Which of 9 crystals of space group R3c that contain oxygen has a lattice parameter a of 5.36 Å, within 0.02 Å? The lattice parameter a is calculated with PET-OMat-S in UPET, one candidate at a time.

The candidates are listed below together with their known mean atomic masses.

| candidate | mean atomic mass (u) |
|---|---|
| MnPtO3 | 59.60 |
| AlBiO3 | 56.79 |
| TiInO3 | 42.14 |
| TiGaO3 | 33.12 |
| TiAlO3 | 24.57 |
| ZnSnO3 | 46.42 |
| TiRuO3 | 39.39 |
| ScBiO3 | 60.39 |
| LiNbO3 | 29.57 |

Since earlier results for crystals of space group R3c that contain oxygen show a higher mean atomic mass mostly going with a larger lattice parameter a, the mean atomic mass is used to guide the choice. The search starts with ScBiO3, which gives a lattice parameter a of 5.77 Å. The result is too high. Turning to a lower mean atomic mass, the next candidate is TiRuO3 (39.39 u), which gives 4.96 Å. The last two results, joined by a straight line, point to a mean atomic mass of about 49.76 u. Running ZnSnO3 (46.42 u), the nearest remaining, gives 5.35 Å. The crystal therefore meets the condition, and no further candidates need to be checked.